**Strain along [0001] under uniaxial stress required for a given band gap of Si3Ge3N8 (P-6)**

This memo describes a search for the strain along [0001] under uniaxial stress at which Si3Ge3N8 (P-6) has a band gap of 2.869 eV, with a tolerance of 0.008 eV. The calculations use optB88-vdW in VASP 6.6.1. The geometries were taken from an earlier relaxation with PBE. Calculations are available only at the following settings: -2, -1, 0, +1 and +2 %.

A first calculation at 0 % yields 2.909 eV. With the value too high and only one run available, the correct direction is unknown. A run at −2 % gives 2.929 eV. Since the last step was in the wrong direction, the search turns to +1 %, on the opposite side, which yields 2.865 eV. This satisfies the tolerance, and the search is concluded.

A summary of the runs, arranged in the order in which they were made, is given in the following table.

| strain (%) | band gap (eV) |
|---|---|
| 0 | 2.909 |
| −2 | 2.929 |
| 1 | 2.865 |